Finding a target band gap within crystals of space group Fmm2 that contain sulfur

The question is which of 13 crystals of space group Fmm2 that contain sulfur reaches a band gap of 0.27 eV, within 0.03 eV. I compute the candidates one by one with r2SCAN in GPAW. Earlier calculations provide the volume per atom for each candidate, as follows.

```
candidate     volume per atom (Å³)
Au2HgSnTe2S2                28.690
GaAgHg2Se2S2                25.555
Li2ZnGeSe2S2                21.365
K2HgSnTe2S2                 37.416
Na2HgSnTe2S2                32.477
ZnAu2GeSe2S2                22.895
In4TeSe2S                   28.812
Ga4TeSeS2                   24.522
ZnCu2GeSe2S2                20.137
Ag3SBr                      22.470
Cs4Ge3S3                    36.865
Ag2HgSnTe2S2                29.157
ZnAg2GeSe2S2                23.090
```

Among crystals of space group Fmm2 that contain sulfur, those with a larger volume per atom have mostly shown a smaller band gap in earlier results. I relied on this when selecting candidates.

The first candidate is Li2ZnGeSe2S2, with a band gap of 1.67 eV. Too high, so next comes K2HgSnTe2S2 with a larger volume per atom of 37.416 Å³, giving 0.19 eV. From a straight line through the last two points, the target should lie at a volume per atom of about 36.548 Å³. Among the remaining crystals, Cs4Ge3S3 at 36.865 Å³ is closest. It gives 0.00 eV. Contrary to the rule of thumb, Cs4Ge3S3 took the value further from the target. The volume per atom clearly does not decide everything, and I go on. To bring the value up, I pick Na2HgSnTe2S2, with a smaller volume per atom (32.477 Å³), and get 0.28 eV. This crystal meets the target of 0.27 eV, which ends the search.